For Sr2VO4 (I4/mmm), I want the biaxial strain in the (110) plane that puts the volume per atom at 13.58 Å³, within 0.03 Å³. The runs use PET-OMat-S in UPET 0.3.1. Only the settings -1.5, -0.75, 0, +0.75 and +1.5 % can be calculated here.

At +0.75 %, the first result is 13.99 Å³.

The value so far is too high. Since stretching a crystal usually gives it more volume, I moved to 0 %, which gave 13.86 Å³.

A linear estimate from the last two runs puts the target near -1.62 %, so I run at -1.5 %, the closest available setting. It gives 13.59 Å³.

With this, the search is done. The result is within the tolerance, and it took three runs.